The search covers 10 crystals that contain silicon and looks for a Young's modulus of 129 GPa within 6 GPa. Each candidate is calculated in turn with PET-OMAD-S in UPET 0.3.1.

The formation energy of every candidate is known from earlier calculations and is listed below.

| candidate | formation energy (eV/atom) |
|---|---|
| WSiN2 (P3m1) | −0.699 |
| SiGe2Pb (P-4m2) | 0.208 |
| Si4GeSn (Cm) | 0.060 |
| La2SiGe (Amm2) | −0.825 |
| ZrWSi2 (Pmmm) | −0.224 |
| Si4Ge3SnC2 (Cm) | 0.211 |
| TiSiSe (P4/nmm) | −0.969 |
| ZrHfTi2Si3Ge (Pm) | −0.849 |
| Si11Ge (Pmm2) | 0.002 |
| Zr2HfSi3N8 (P1) | −1.252 |

In earlier results on crystals that contain silicon, formation energies and Young's moduli mostly move in opposite directions, a higher formation energy going with a lower Young's modulus. The search relies on this.

Run 1: ZrWSi2, giving 180 GPa. Since the value is too high, the next candidate is Si4GeSn, whose formation energy is higher (0.060 eV/atom). Result: 97 GPa. Linear estimate: formation energy of about −0.049 eV/atom. Nearest remaining candidate: Si11Ge (0.002 eV/atom), giving 125 GPa. This crystal is the match, found after three runs.